We look for the isotropic strain at which the shortest interatomic distance of Hf (hcp) reaches 3.054 Å, within 0.003 Å, and answer this with PBE calculations in the unnamed code. We restrict the search to -3, -2.5, -2, -1.5, -1, -0.5, 0, +0.5, +1, +1.5 and +2.5 %, since the setup allows runs at these settings only.

Our first run uses 0 % and returns 3.139 Å. The current value is too high, and stretching the lattice lengthens the bonds. The next run therefore uses −2.5 % and returns 3.061 Å. The direction is right and the step too small. We go on to −3 % and get 3.045 Å. The results for the neighbouring settings −3 % and −2.5 % straddle 3.054 Å, and neither is close enough. The search settles on −2.5 %, the closer of the two, with 3.061 Å. A linear fit between them reaches the target at about −2.72 %.